**A target maximum zone-centre phonon frequency without LO shift among crystals with the Heusler structure**

For 11 crystals with the Heusler structure, LDA calculations in SIESTA determine the maximum zone-centre phonon frequency without LO shift one crystal at a time until one matches 163.4 cm⁻¹ within 7.0 cm⁻¹. The table below shows the volume per atom of each candidate, as found in earlier calculations.

```
candidate	volume per atom (Å³)
NbAgRu2	14.9
YInCu2	16.8
ZrZnAg2	16.5
YInAu2	19.8
AlGaRu2	13.1
YInAg2	19.7
TiTaRu2	14.6
LiAl2Ni	12.1
AlRu2Mo	13.7
Al2CoPt	12.6
TiFe2Sn	13.0
```

This trend holds for crystals with the Heusler structure in earlier results: as the volume per atom gets larger, the maximum zone-centre phonon frequency without LO shift mostly gets lower. It guides which candidate comes next. The first candidate is YInAg2, with a maximum zone-centre phonon frequency without LO shift of 174.4 cm⁻¹. The result exceeds the target. We pick YInAu2, with a larger volume per atom of 19.8 Å³, and obtain 162.1 cm⁻¹. That matches the target of 163.4 cm⁻¹ within the tolerance, and the search ends after two runs.